## Among crystals of space group R-3m that contain oxygen, one with the right elastic constant C13

Among 13 crystals of space group R-3m that contain oxygen, we look for one whose elastic constant C13 is 68.9 GPa, give or take 4.0 GPa, using PET-OMAD-S in UPET to calculate one candidate after another.

Earlier calculations give the volume per atom of each candidate, as listed below.

| candidate | volume per atom (Å³) |
|---|---|
| CoPtO2 | 10.07 |
| InWO2 | 13.45 |
| MgZnO2 | 9.54 |
| Mg3ZnSn2O8 | 11.35 |
| RbLaO2 | 19.21 |
| Ni3Pb2O2 | 15.54 |
| Zn2GaIn3O8 | 12.14 |
| Mg3ZnGe2O8 | 10.16 |
| GaInO2 | 12.75 |
| CaMgO2 | 11.40 |
| NaRhO2 | 10.74 |
| Ba2CuClO2 | 24.49 |
| BaHgO2 | 23.48 |

The search is guided by earlier results for crystals of space group R-3m that contain oxygen, in which a larger volume per atom usually came with a lower elastic constant C13.

For CoPtO2, the first candidate, the result is 174.3 GPa. The result is too high. Aiming lower, we pick a candidate with a larger volume per atom, namely RbLaO2 with 19.21 Å³, and obtain 12.3 GPa. A linear estimate from the last two results points to a volume per atom near 16.02 Å³. The closest remaining candidate is Ni3Pb2O2, with 15.54 Å³, and its result is 39.3 GPa. The last two results, taken along a straight line, suggest a volume per atom of about 11.52 Å³. Among the remaining candidates, CaMgO2 with 11.40 Å³ lies closest. Its result is 67.4 GPa. That is close enough to the target to end the search, after four runs, with this crystal.